A search is made among 8 crystals that contain tin for a band gap of 1.20 eV, within 0.20 eV. One candidate at a time is calculated, with HSE06 in VASP 6.6.1. The crystal structures had been relaxed with a different method, r2SCAN, before these calculations.

Known in advance for all candidates is the mean atomic mass, given in the following table.

```
candidate,structure,mean atomic mass (u)
Si3SnO8,Pmmm,27.6
Sn2Sb2Se5,Cm,97.3
PtSnTe4,P2/m,137.4
HfSnO4,Cmmm,60.2
Si5Ge5Sn2,P3m1,61.7
ZnSnAsP,Cc,72.5
YAuSn,half-Heusler,134.9
GeSnSb2Te5,Cm,119.2
```

The choice was guided by earlier results for crystals that contain tin: where the mean atomic mass is higher, the band gap is mostly smaller.

First candidate: GeSnSb2Te5. Result: 0.00 eV.

Below target, so the next candidate has a lower mean atomic mass: Sn2Sb2Se5 at 97.3 u, giving 0.00 eV.

The value lies below the target. A lower mean atomic mass is therefore sought, and ZnSnAsP, at 72.5 u, gives 1.15 eV.

This crystal meets the target. The search was completed in three runs.